### Finding the thickness of a film with (10-10) faces at which Al3Cu2 (P-3m1) reaches a target surface energy

To answer at which thickness of a film with (10-10) faces the surface energy of Al3Cu2 (P-3m1) reaches 1.355 J/m² within 0.002 J/m², runs with PBE in VASP are carried out. Within this work, runs are possible at 3.6, 7.2, 10.8 and 14.4 Å and at no other settings.

First, 14.4 Å is tried, giving 1.351 J/m². Because the opening run already used the outermost setting and came out too low, the search could move in one direction only. The next run used 7.2 Å, with the result 1.380 J/m². Choosing 10.8 Å, which lies between 7.2 Å and 14.4 Å, where the target is bracketed, gives 1.355 J/m². Here the tolerance is met, and the search stops after three runs in total.